Target change in volume per atom in point defects in crystals that contain niobium: candidate search

Target: a change in volume per atom of -0.9 %, within 0.1 %, among 16 point defects in crystals that contain niobium. Candidates are calculated one at a time with PBE+D3(BJ) in the unnamed code.

Earlier calculations give the following values of distance to the site's neighbours for the candidates.

<table>
<tr><th>candidate</th><th>crystal structure</th><th>defect</th><th>mean distance to neighbours (Å)</th></tr>
<tr><td>NbWMo2S8</td><td>Pm</td><td>P-doped, cell of 36 atoms</td><td>2.42</td></tr>
<tr><td>NbW2MoS8</td><td>Pmm2</td><td>Br-doped, cell of 48 atoms</td><td>2.58</td></tr>
<tr><td>LuNbSe4</td><td>P-6m2</td><td>Mo-doped, −1% biaxial strain in the (0001) plane, cell of 24 atoms</td><td>2.57</td></tr>
<tr><td>Nb2W2Se3S5</td><td>P3m1</td><td>I-doped, cell of 36 atoms</td><td>2.79</td></tr>
<tr><td>NbW2Se2S4</td><td>Cm</td><td>25% Al</td><td>2.50</td></tr>
<tr><td>NbWSeS3</td><td>P3m1</td><td>25% As</td><td>2.56</td></tr>
<tr><td>Nb2WMoS8</td><td>Pmm2</td><td>P-doped, cell of 24 atoms</td><td>2.44</td></tr>
<tr><td>NbW3Te8</td><td>Pm</td><td>In-doped, cell of 48 atoms</td><td>2.96</td></tr>
<tr><td>NbSbS4</td><td>P-6m2</td><td>W-doped, cell of 24 atoms</td><td>2.44</td></tr>
<tr><td>NbWS4</td><td>P-6m2</td><td>Br-doped, cell of 24 atoms</td><td>2.60</td></tr>
<tr><td>NbSnTe4</td><td>P2/m</td><td>In-doped, cell of 24 atoms</td><td>2.99</td></tr>
<tr><td>HfNbS4</td><td>P-3m1</td><td>Sb-doped, cell of 24 atoms</td><td>2.61</td></tr>
<tr><td>NbWSe2S2</td><td>Cm</td><td>P-doped, cell of 36 atoms</td><td>2.43</td></tr>
<tr><td>NbSn2Se2S4</td><td>P3m1</td><td>Bi-doped, cell of 36 atoms</td><td>3.05</td></tr>
<tr><td>NbVW2S8</td><td>Pmm2</td><td>P-doped, cell of 24 atoms</td><td>2.43</td></tr>
<tr><td>Ta3NbSeS7</td><td>P3m1</td><td>Cl-doped, cell of 48 atoms</td><td>2.56</td></tr>
</table>

Guide for the choice: in earlier results on point defects in crystals that contain niobium, those with a larger distance to the site's neighbours mostly had a larger change in volume per atom. Br-doped NbW2MoS8 is calculated first: 0.3 %. A candidate with a smaller distance to the site's neighbours should bring the value down. The next one is P-doped NbWMo2S8, whose distance to the site's neighbours is 2.42 Å, and it gives -0.9 %. This crystal satisfies the search for -0.9 %. Total: two runs.